Among 13 crystals of space group Im-3, the goal is a lattice parameter a of 7.983 Å, within 0.080 Å. Candidates are calculated individually with PBEsol using VASP 6.6.1.

Each candidate's mean atomic mass is known beforehand and shown below.

```json
[
  {"candidate": "TiAl12", "mean atomic mass (u)": 29},
  {"candidate": "Ga12Mo", "mean atomic mass (u)": 72},
  {"candidate": "Hf4Zn3SnO12", "mean atomic mass (u)": 61},
  {"candidate": "IrBi3", "mean atomic mass (u)": 205},
  {"candidate": "LaOs4P12", "mean atomic mass (u)": 75},
  {"candidate": "Al12Mo", "mean atomic mass (u)": 32},
  {"candidate": "Co12W", "mean atomic mass (u)": 69},
  {"candidate": "BaFe4Sb12", "mean atomic mass (u)": 107},
  {"candidate": "NiP3", "mean atomic mass (u)": 38},
  {"candidate": "PdSb3", "mean atomic mass (u)": 118},
  {"candidate": "Hf4Cu3SnO12", "mean atomic mass (u)": 61},
  {"candidate": "Hf4Hg3SnO12", "mean atomic mass (u)": 81},
  {"candidate": "Hf4Cd3SnO12", "mean atomic mass (u)": 68}
]
```

In crystals of space group Im-3, the mean atomic mass and lattice parameter a have tended to move together in earlier results: a higher mean atomic mass mostly means a larger lattice parameter a. That guides the search. Starting with TiAl12, the calculated lattice parameter a is 7.593 Å. The value is below the target. A crystal with a higher mean atomic mass is needed, so I took Hf4Zn3SnO12 (mean atomic mass of 61 u), and it gives 7.778 Å. The linear estimate from the last two results is a mean atomic mass of roughly 96 u. BaFe4Sb12, with 107 u, is the closest of those left, and its result is 9.105 Å. Fitting a straight line to the last two results suggests a mean atomic mass of about 68 u. Among the remaining candidates, Hf4Cd3SnO12 (68 u) is nearest, and it gives 7.972 Å. This crystal matches the target within tolerance, which ends the search.